# Debye temperature among crystals of space group P4/mmm

Exercise: which of 16 crystals of space group P4/mmm has a Debye temperature of 472.63 K, within 20.00 K? The Debye temperature is calculated one candidate at a time with MACE-MPA-0 in MACE 0.3.16. The mean nearest-neighbour distance of each candidate is known from earlier calculations and is listed below.

```
candidate,mean nearest-neighbour distance (Å)
Al4CuRh,2.532
NbGaCo2,2.537
RhMo,2.741
Li2SnPb,3.050
Al4CoPtRh2,2.563
GaAu5P,2.715
LiFePt2,2.643
ZrTaC2,2.290
Sr2TaAlO6,2.107
AlInSe2,2.857
Al2RhIr,2.598
Co7Cu,2.471
Ta4WMo5,2.778
Ni6PtSn,2.588
NbCo2Ir,2.646
Sr2NbAlO6,2.108
```

In earlier results for crystals of space group P4/mmm, crystals with a larger mean nearest-neighbour distance mostly have a lower Debye temperature. This rule, which applies to crystals of space group P4/mmm, directs the search. We begin with Sr2NbAlO6 and obtain 616.15 K. This result is too high. A crystal with a larger mean nearest-neighbour distance is tried next. That is ZrTaC2, with a mean nearest-neighbour distance of 2.290 Å. It gives 665.52 K. The rule of thumb fails for ZrTaC2: its result is further from the target. The mean nearest-neighbour distance does not account for everything, so the search goes on. We are above the target and move to Al2RhIr, whose mean nearest-neighbour distance of 2.598 Å is larger. This gives 443.45 K. The line through the two most recent results reaches the target near a mean nearest-neighbour distance of 2.558 Å. We take Al4CoPtRh2 (2.563 Å) and obtain 405.44 K. This departs from the rule of thumb, since the result for Al4CoPtRh2 moved away from the target. The mean nearest-neighbour distance is not all that counts. The search continues. Since the value is below the target, we turn to Co7Cu, with a smaller mean nearest-neighbour distance of 2.471 Å. It returns 482.02 K. The result meets the target of 472.63 K, so this is the crystal that was looked for.